### Debye temperature among crystals of space group Pa-3

Among 12 crystals of space group Pa-3, one is sought whose Debye temperature equals 362.00 K to within 10.00 K. Candidates are calculated in turn with PET-OMAD-S, using UPET. Known in advance for all candidates is the mean atomic mass, as listed here:

```
candidate  mean atomic mass (u)
SnO2                         50
HfO2                         70
FeTe2                       104
SiAs2                        59
RhSe2                        87
NiP2                         40
RuTe2                       119
OsTe2                       148
CuS2                         43
MgTe2                        93
NiAs2                        70
SiO2                         20
```

Earlier results for crystals of space group Pa-3 show that those with a higher mean atomic mass mostly have a lower Debye temperature. This guides the choice of candidates. The search begins with NiP2. Its Debye temperature is calculated to be 571.05 K. This is too high, so a crystal with a higher mean atomic mass is taken next: HfO2, whose mean atomic mass is 70 u. It gives 479.03 K. The last two results, joined by a straight line, suggest a mean atomic mass of about 108 u. Among the candidates not yet calculated, FeTe2 (104 u) is closest. It gives 364.78 K. Its value lies within the tolerance, and this crystal is accordingly the one that was sought. The search required three runs.